Question: at which strain along [100] under uniaxial stress does SiPb2 (Imm2) reach a volume per atom of 33.485 Å³, to within 0.020 Å³? The answer comes from r2SCAN calculations run in VASP. We only have calculations at -1.5, -0.75, 0, +0.75 and +1.5 %, so those are the settings to choose from.

We start at 0 %, which gives 33.553 Å³. The value so far is too high. Since stretching a crystal usually gives it more volume, the next setting to try is -1.5 %, which gives 33.409 Å³.

From the last two runs, a linear estimate gives roughly -0.71 %. The next run is at -0.75 %, the nearest available, and gives 33.473 Å³. Done: -0.75 % gives 33.473 Å³, which meets the target of 33.485 Å³. In all, the search needed three runs.

Below is every run from this entry, sorted by when it was made.

```
strain (%)  volume per atom (Å³)
0                         33.553
-1.5                      33.409
-0.75                     33.473
```